The aim here is to find the biaxial strain in the (001) plane at which the volume per atom of Ga4As3P (I-42m) reaches 22.140 Å³, to within 0.060 Å³. This was done with calculations using PBE in VASP 6.6.1. In practice, runs were possible at the following settings and no others: -4.5, -3, -1.5 and 0 %.

I started at -4.5 %, which gives 21.725 Å³. It is known that stretching a crystal usually gives it more volume. As the result up to this point was too low, this pointed towards -3 %, which gave 22.147 Å³.

This is close enough to 22.140 Å³ to meet the tolerance, and so the search ended. If the runs are interpolated, a value of exactly 22.140 Å³ would occur at roughly -3.02 %.